# Target minimum direct gap of GaAlSb2 (P3m1) and the corresponding biaxial strain in the (10-10) plane

For GaAlSb2 (P3m1), the biaxial strain in the (10-10) plane that brings the minimum direct gap to 1.04 eV within 0.01 eV was sought through calculations with HSEsol in VASP. The structures used had been relaxed beforehand with PBEsol. No settings other than -1.5, -1, -0.5 and 0 % can be used in the calculations.

The first run, at 0 %, gave 1.15 eV.

With the first run placed at the end of the range and its value found to be too high, the settings on one side were excluded. The calculation at -1 % followed and gave 1.08 eV.

According to a straight line through the two latest results, the target lies at about -1.57 %. At -1.5 %, the nearest possible setting, 1.03 eV was obtained.

This result is within the tolerance, so the search was concluded.